This search looks for the biaxial strain in its plane at which PbI2 (single layer) reaches a band gap of 2.98 eV, within 0.01 eV. I ran the calculations with r2SCAN in VASP 6.6.1. In this setup, runs are possible only at -1, -0.5, 0, +0.5 and +1 %.

At 0 %, the first result was 2.94 eV. The value is below the target. To find the direction, I tried +0.5 %, which gave 2.92 eV.

A straight line through the last two runs reaches the target at about -1.00 %. The nearest available setting is -1 %, which gave 2.98 eV. The result lies within the tolerance of the target, so no further runs are needed.